Problem: which of 10 crystals of two elements has a density of 3.999 g/cm³, within 0.500 g/cm³? I calculate the density with optB88-vdW in SIESTA 5.4.2, one candidate at a time. I use the known mean atomic mass of the candidates, given in the following table.

| candidate | structure | mean atomic mass (u) |
|---|---|---|
| CdSe | wurtzite | 95.7 |
| Al3Co | Cu3Au type | 35.0 |
| Sn3N4 | I-43d | 58.9 |
| NiPt3 | Cu3Au type | 161.0 |
| CuAg3 | P6_3/mmc | 96.8 |
| LiZn | Fd-3m | 36.2 |
| ZrO2 | Pca2_1 | 41.1 |
| NiW3 | Cu3Au type | 152.6 |
| ZrZn | CsCl type | 78.3 |
| GaSe | R3m | 74.3 |

In earlier results for crystals of two elements, the density is mostly higher when the mean atomic mass is higher. This tells me which candidate to try.

The first candidate is CuAg3. Its density is 9.767 g/cm³. The result is above the target. Next I try ZrO2, whose mean atomic mass is lower (41.1 u), and obtain 5.889 g/cm³. To bring the value down I need a lower mean atomic mass, so I calculate Al3Co (35.0 u) and find 4.210 g/cm³. The result is within the tolerance, so this is the crystal I wanted.